Runs with PET-OMat-S in UPET search for the pressure that brings the lattice parameter b of CoNi2RuSi8 (P2/m) to 3.79 Å, within 0.01 Å. The available settings are 0, 2.5, 5 and 7.5 GPa, and nothing in between can be run.

At 0 GPa, the first result is 3.84 Å.

So far the result is too high, and pressure usually shortens the lattice parameters. That points to 5 GPa, which gives 3.79 Å. This lies within the tolerance. Done in two runs.